Sought is the biaxial strain in the (10-10) plane at which HfMoN2 (P-6m2) has a mean nearest-neighbour distance of 2.1778 Å, within 0.0020 Å. Calculations with PBEsol in Quantum ESPRESSO 7.5 are used. Results can be obtained at -2.25, -1.5, -0.75 and 0 % and at no intermediate or additional settings.

The first run, at 0 %, gives 2.1826 Å. It is known that stretching a crystal usually moves its atoms apart. With the current value too high, -1.5 % was therefore chosen next, and 2.1674 Å was obtained.

Linear estimation from the last two runs gives about -0.47 %. The run is made at -0.75 %, the closest available, with the result 2.1746 Å. The target of 2.1778 Å is bracketed by the adjacent settings -0.75 % and 0 %, neither of which is close enough. The best available result is therefore 2.1746 Å, from -0.75 %. A straight line between the two results reaches 2.1778 Å at approximately -0.45 %.